Here the question is which of 11 crystals of three elements gives a Debye temperature of 295 K. A deviation of 8 K is allowed. The Debye temperature is calculated candidate by candidate, using PBE in GPAW.

No calculation is needed for the mean atomic mass. It is known for every candidate, as listed.

| candidate | structure | mean atomic mass (u) |
|---|---|---|
| AlBAs2 | P3m1 | 46.9 |
| KYS2 | R-3m | 48.0 |
| AlInAs2 | P3m1 | 72.9 |
| TaV2W | Heusler | 116.7 |
| Hf5SiN8 | F-43m | 73.8 |
| AlGaAu | half-Heusler | 97.9 |
| ScInN2 | R3m | 46.9 |
| VRuSb | half-Heusler | 91.3 |
| NaLiS | half-Heusler | 20.7 |
| LuY2B6 | R-3m | 46.4 |
| Sr4As2O | I4/mmm | 73.8 |

The choice is guided by earlier results. In crystals of three elements, the mean atomic mass and the Debye temperature mostly move in opposite directions. A higher mean atomic mass points to a lower Debye temperature.

Start with KYS2. The calculation gives 336 K. The result is above the target. A crystal with a higher mean atomic mass is needed. AlInAs2 has a mean atomic mass of 72.9 u, and it gives 289 K. That is close enough to 295 K. So this crystal is the answer. It took two runs.